Target: minimum direct gap of Se (P3_221) equal to 0.73 eV within 0.01 eV, varying biaxial strain in the (0001) plane. Method LDA+SOC, code GPAW. The input structures are r2SCAN+D3(BJ)-relaxed. Only -1, -0.5, 0, +0.5 and +1 % can be run, and nothing in between.

A first run at 0 % yields 0.78 eV. The value is above target. To find the direction, a second run at −1 % gives 0.68 eV.

Fitting a line through the last two results puts the target near −0.50 %. I ran the nearest setting, −0.5 %: 0.73 eV. This meets the target within the tolerance. Total: three runs.